Sought is the share of Nb replaced by Ti at which Nb6AsP5 (C2) has a lattice parameter c of 7.441 Å (within 0.001 Å). Calculations with SevenNet-0+D3(BJ) in SevenNet 0.13.0 are used for this. Only the settings 0, 5.56, 8.33 and 16.67 % can be used for the runs.

A starting run at 8.33 % yields 7.434 Å.

This lies below the target. To see which way to go, a second run is made at 16.67 %, which gives 7.426 Å.

The last two runs are joined by a straight line, which meets the target at about 1.0 %. The nearest setting, 0 %, gives 7.441 Å.

With this, the target of 7.441 Å is met within the tolerance, and the search is ended.